This search looks for the strain along [100] under uniaxial stress at which the transverse strain of Pt4Si3Ge (Pm) equals -0.757 %, with a tolerance of 0.080 %. The calculations are done with PBE in CP2K. The accessible settings are limited to -2.4, -1.2, +1.2 and +2.4 %.

The search begins at -1.2 %, which gives 0.414 %. It is established that a crystal that is stretched in one direction usually shrinks across it. With the value so far too high, the search continues at +2.4 %. The result is -0.777 %. With the target at -0.757 %, the result falls within the tolerance. The search therefore stops. Exactly -0.757 % would correspond, by interpolation, to about +2.34 %.